We searched 12 crystals of four elements for a mean nearest-neighbour distance of 2.6201 Å (within 0.0300 Å). The mean nearest-neighbour distance of each candidate was computed in turn with PET-OMAD-S in UPET.

For guidance we list the known mean atomic mass of each candidate:

```
candidate    structure  mean atomic mass (u)
CaZnW2O8            P2                    50
NaLiZn3Te4       P-43m                    82
NaLiSO            P3m1                    19
In5As2PN2          R3m                    78
AlB2AsP2          Imm2                    31
LiYInP2           Pmmm                    55
Zr2Si4Ge3C3       P3m1                    46
Li4Ga2CdPd         R3m                    48
Si3Ge2SnC2        Amm2                    47
GaInTl2Se4        P2/m                   114
Ta3NbC2N2       I4/mmm                    86
Nb2VSbO10           Pm                    37
```

Earlier results for crystals of four elements show that those with a higher mean atomic mass mostly have a larger mean nearest-neighbour distance, and we use this to guide the choice among them.

For Nb2VSbO10, the first candidate, we obtain 1.8605 Å.

To bring the result up, we pick a crystal with a higher mean atomic mass, namely GaInTl2Se4 (114 u), and obtain 2.7961 Å.

Being above the target, this calls for a candidate with a lower mean atomic mass. NaLiZn3Te4, at 82 u, gives 2.6825 Å.

The last two results, joined by a straight line, suggest a mean atomic mass of about 64 u. Among the remaining crystals, LiYInP2 with 55 u is closest. Its result is 2.6269 Å.

This meets the target of 2.6201 Å within the tolerance, so the search ends with this crystal.